We have 12 crystals of three elements and want one whose elastic constant C12 is 102.60 GPa, give or take 6.00 GPa. The elastic constant C12 is calculated with UPET at the PET-OMat-S level, one crystal at a time.

Earlier calculations give the volume per atom for every candidate, as shown here.

| candidate | structure | volume per atom (Å³) |
|---|---|---|
| Al2NiRh | Heusler | 12.9 |
| LiInTe2 | I-42d | 34.1 |
| Ag3Pd3Sn2 | R-3m | 18.0 |
| BaCu2Se2 | I4/mmm | 21.9 |
| Cd2SeS | P3m1 | 28.0 |
| ZrRuSi2 | P4/mmm | 15.2 |
| La2AsN | P3m1 | 29.5 |
| ZnGeN2 | P3m1 | 12.0 |
| Ta2Nb3P5 | P-6m2 | 16.1 |
| Hg2TeSe | P3m1 | 33.9 |
| TaNbSi2 | P4/mmm | 17.2 |
| SrCaTe2 | P4/mmm | 35.5 |

Earlier results for crystals of three elements show that those with a larger volume per atom mostly have a lower elastic constant C12. We use this to guide our choice.

We start with Al2NiRh, whose elastic constant C12 comes out as 166.97 GPa. That is too high, so we pick a crystal with a larger volume per atom: BaCu2Se2, whose volume per atom is 21.9 Å³. It gives 25.37 GPa. The last two results define a straight line that reaches the target at a volume per atom of about 17.0 Å³. TaNbSi2, with 17.2 Å³, is the closest of the remaining crystals, and it gives 171.92 GPa. Using a linear estimate from the last two results, the target should lie at a volume per atom of about 19.4 Å³. The nearest candidate left is Ag3Pd3Sn2, at 18.0 Å³, which gives 98.74 GPa. The result is near enough to 102.60 GPa, and this crystal is the one we wanted.